Among 11 crystals of three elements, one was sought with an elastic constant C33 of 479.30 GPa, within 10.00 GPa. The r2SCAN calculations, run in VASP, took one candidate at a time. The mean nearest-neighbour distance of the candidates had been calculated before, and the values appear in the table below.

```json
[
  {"candidate": "ScIn5N6", "structure": "P31m", "mean nearest-neighbour distance (Å)": 2.1391},
  {"candidate": "ScGaO3", "structure": "R3c", "mean nearest-neighbour distance (Å)": 1.9645},
  {"candidate": "Hf2SeN2", "structure": "P-3m1", "mean nearest-neighbour distance (Å)": 2.2773},
  {"candidate": "InAgS2", "structure": "I-42d", "mean nearest-neighbour distance (Å)": 2.5000},
  {"candidate": "ZrSiO4", "structure": "I4_1/amd", "mean nearest-neighbour distance (Å)": 1.7101},
  {"candidate": "Ga2AsP", "structure": "P-4m2", "mean nearest-neighbour distance (Å)": 2.3926},
  {"candidate": "KMgSb", "structure": "P4/nmm", "mean nearest-neighbour distance (Å)": 3.1569},
  {"candidate": "HgCdTe2", "structure": "P4/mmm", "mean nearest-neighbour distance (Å)": 3.0353},
  {"candidate": "Sc5InN6", "structure": "P4/mmm", "mean nearest-neighbour distance (Å)": 2.2437},
  {"candidate": "BaCu2S2", "structure": "I4/mmm", "mean nearest-neighbour distance (Å)": 2.5653},
  {"candidate": "Ga3SbP2", "structure": "P3m1", "mean nearest-neighbour distance (Å)": 2.4012}
]
```

For crystals of three elements, earlier results suggested that a larger mean nearest-neighbour distance usually meant a lower elastic constant C33, so the search followed that lead. The calculation for ScGaO3, the first candidate, gave 267.04 GPa. Too low, and the search moved to a smaller mean nearest-neighbour distance, choosing ZrSiO4 (1.7101 Å), which gave 480.33 GPa. The match was close enough to 479.30 GPa, and the search among the crystals ended with this one.